Among 13 crystals of space group P2/m that contain nickel, I am looking for one with a transverse speed of sound of 3.172 km/s, within 0.070 km/s. I calculate the transverse speed of sound one candidate at a time with PET-OMat-S in UPET.

Earlier calculations already provide the mean nearest-neighbour distance of each candidate. I list these values here.

<table>
<tr><th>candidate</th><th>mean nearest-neighbour distance (Å)</th></tr>
<tr><td>MnNi2Pt3</td><td>2.635</td></tr>
<tr><td>Fe2Co2NiPd3</td><td>2.574</td></tr>
<tr><td>CoNi2RuSi8</td><td>2.343</td></tr>
<tr><td>NiAu3Sn4</td><td>2.704</td></tr>
<tr><td>AlCo3Ni4</td><td>2.448</td></tr>
<tr><td>Fe2CoNi</td><td>2.434</td></tr>
<tr><td>FeNiPt2</td><td>2.657</td></tr>
<tr><td>NiPdRu2Si8</td><td>2.405</td></tr>
<tr><td>Ni3Cu3Ir2</td><td>2.522</td></tr>
<tr><td>Ni4Hg3Sn3</td><td>2.644</td></tr>
<tr><td>Co3Ni4Pt</td><td>2.463</td></tr>
<tr><td>Al5Ni2CuRu2</td><td>2.533</td></tr>
<tr><td>Al8CoNi4Rh</td><td>2.442</td></tr>
</table>

For crystals of space group P2/m that contain nickel, the transverse speed of sound is mostly lower where the mean nearest-neighbour distance is larger, according to earlier results. This guided my choice.

First I calculated Fe2Co2NiPd3, and the transverse speed of sound is 2.826 km/s. Since the result is too low, I moved to Ni3Cu3Ir2, whose mean nearest-neighbour distance is smaller at 2.522 Å. The result is 2.671 km/s. Against the rule of thumb, Ni3Cu3Ir2 took the result further from the target. The mean nearest-neighbour distance is clearly not the only factor, and the search goes on. Since the result is too low, I moved to Al8CoNi4Rh, whose mean nearest-neighbour distance is smaller at 2.442 Å. The result is 4.024 km/s. Drawing a straight line through the two latest results suggests a mean nearest-neighbour distance of roughly 2.492 Å. The closest remaining crystal is Co3Ni4Pt, at 2.463 Å, which yields 2.942 km/s. The value is below the target. I therefore chose AlCo3Ni4, with its smaller mean nearest-neighbour distance of 2.448 Å, and got 3.148 km/s. This is the crystal I was looking for, so the search ends after five runs.